### Finding a target effective hole mass among crystals that contain oxygen

Among 11 crystals that contain oxygen, the search looks for one with an effective hole mass of 1.153 mₑ (within 0.050 mₑ). Each candidate is calculated separately with LDA in CP2K.

Previous calculations provide the minimum direct gap of each candidate. They are summarised in the table below.

| candidate | minimum direct gap (eV) |
|---|---|
| Pb2OF2 (C2/m) | 2.7 |
| Y2ScAlO6 (R-3) | 4.4 |
| Zr3TiSe2O6 (Pm) | 1.0 |
| LaYSc2O6 (Cm) | 3.3 |
| ScInSiSnO7 (P1) | 3.0 |
| Sn2OF2 (C2/m) | 2.3 |
| ZnCdC2O6 (R-3) | 4.1 |
| MgZn2CdO4 (Amm2) | 0.6 |
| TiZnO3 (Imma) | 1.9 |
| ScAlO3 (R3c) | 4.9 |
| CdH2O2 (P-3m1) | 1.9 |

The choice of candidates is guided by earlier results for crystals that contain oxygen. In these, a larger minimum direct gap has mostly come with a larger effective hole mass.

MgZn2CdO4 is calculated first, with a result of 0.452 mₑ. Too low, so the next choice is TiZnO3, whose minimum direct gap is larger (1.9 eV). The result is 1.177 mₑ. This crystal fits the search, and no further candidates are needed.